Using Quantum ESPRESSO with PBE, we search for the biaxial strain in the (001) plane that brings the density of states near the Fermi level of NaYBi (I4/mmm) to 0.58 states/eV per atom within 0.01 states/eV per atom. The accessible settings are restricted to -4.5, -3, -1.5 and 0 %.

We begin at 0 % and obtain 0.45 states/eV per atom. The opening run at an extreme setting came out too low, which leaves settings on one side only. At −3 %, the value is 0.50 states/eV per atom. The step went the right way but not far enough, so −4.5 % follows. It gives 0.58 states/eV per atom. This satisfies the tolerance, and the search is complete after three runs.